The search looked for a formation energy of -1.01 eV/atom, within 0.04 eV/atom, among 8 crystals of space group Pmma that contain nitrogen. Each candidate was calculated in turn in VASP at the rev-vdW-DF2 level.

Earlier calculations had given the volume per atom for each candidate, listed in the table below.

| candidate | volume per atom (Å³) |
|---|---|
| GaBN2 | 11.88 |
| AlBN2 | 11.67 |
| GaAlN2 | 15.54 |
| BSbN2 | 12.76 |
| AlPN2 | 11.71 |
| InBN2 | 12.67 |
| ScBN2 | 9.99 |
| InAlN2 | 16.95 |

The search was guided by a trend seen earlier for crystals of space group Pmma that contain nitrogen: where the volume per atom was larger, the formation energy was mostly higher as well.

The search began with GaAlN2, which gave -0.61 eV/atom.

Too high. The search moved to a smaller volume per atom and chose BSbN2, at 12.76 Å³, which gave 0.22 eV/atom.

For BSbN2, the result departed from the target in spite of its volume per atom, so the rule of thumb did not fully hold. Since the value exceeded the target, the next candidate was ScBN2, with a smaller volume per atom of 9.99 Å³. Its result was -0.98 eV/atom.

The result for ScBN2, -0.98 eV/atom, met the target, so no further candidates were calculated.